Goal: find the biaxial strain in the (0001) plane that gives SnSe2 (CdI2 type) a band gap of 1.039 eV, to within 0.010 eV. Each run is an HSE06+D3(BJ) calculation in VASP 6.6.1. All crystal structures had been relaxed with PBE+D3(BJ) before these calculations. The search is limited to -1, 0, +1 and +2 %. Runs at other settings are not possible.

At 0 %, the first run gives 0.974 eV. That is too low. We need a second point to see the trend and choose -1 %. The result is 1.039 eV. This lies within the tolerance of the target. The search took two runs.